## Finding the thickness of a film with (11-20) faces that gives YScAlN3 (P3m1) a chosen ionisation energy

Let's find the thickness of a film with (11-20) faces at which the ionisation energy of YScAlN3 (P3m1) hits 3.217 eV, within 0.002 eV. We use Quantum ESPRESSO 7.5 with PBEsol for each run. The settings we can run are 4.8, 6.4, 8 and 9.5 Å, and those are the only ones available to us.

First we try 4.8 Å. The result is 3.482 eV. Since the first run sat at one end of the range and its value was already too high, there is only one direction left to go. So we move to 6.4 Å, which gives 3.411 eV.

The last step helped but didn't go far enough. At 8 Å, further along, we get 3.216 eV. That falls within the tolerance, so we are done.